## Finding the biaxial strain in the (001) plane that gives NaLiCl2 (P4/mmm) the right maximum zone-centre phonon frequency without LO shift

This search looks for the biaxial strain in the (001) plane that brings the maximum zone-centre phonon frequency without LO shift of NaLiCl2 (P4/mmm) to 260 cm⁻¹, to within 3 cm⁻¹, using PBE in Quantum ESPRESSO 7.5. Because runs can only be performed at -4.5, -3, -1.5 and 0 %, the question comes down to choosing among these settings.

Starting at 0 %, the calculation returns 230 cm⁻¹. The search began at the edge of the range, where the result turned out too low. That narrowed the options to settings on one side only, and the following run, with -1.5 %, gives 237 cm⁻¹. The direction was right and the distance too short. Going on to -4.5 % gives 285 cm⁻¹. On a linear estimate, the target lies at about -2.9 %. The nearest setting that can be used is -3 %, and it gives 260 cm⁻¹. This is within the tolerance of the target value, so no further runs are needed.